The search is for one of 11 crystals that contain tellurium with a band gap of 2.8 eV, give or take 0.1 eV. Each candidate is calculated in turn with HSE06 in VASP. The structures themselves were not relaxed in these calculations. That step had been done earlier with PBEsol.

The table below gives the mean atomic mass, which is known for all candidates:

```
candidate             mean atomic mass (u)
Zn3Hg3TeSe2S3 (P31m)                  98.3
Cu2HgSnTe4 (Fmm2)                    119.6
MgZn2CdTe4 (Pm)                       97.2
ZnCd2HgTe4 (Cm)                      125.1
Zr2Hf2TeSe3S4 (P1)                    86.0
MgZn2TeS2 (P3m1)                      57.8
SbTe4 (P4/mcc)                       126.4
ZnCd2Te3 (P3m1)                      112.2
BeTe (wurtzite)                       68.3
MnTe (rock salt)                      91.3
BeCd4Te5 (R3m)                       109.7
```

Previous results give us a rule of thumb for crystals that contain tellurium. When their mean atomic mass is higher, their band gap is mostly smaller, and this guides the choice.

MgZn2CdTe4 goes first, and its band gap comes out at 2.0 eV. The value lies below the target. A crystal with a lower mean atomic mass should help, so Zr2Hf2TeSe3S4 (86.0 u) is next, giving 2.0 eV. The result is below the target, so we turn to a crystal with a lower mean atomic mass, namely BeTe (68.3 u), which gives 2.9 eV. That matches the target of 2.8 eV, so this crystal is the one the search was after.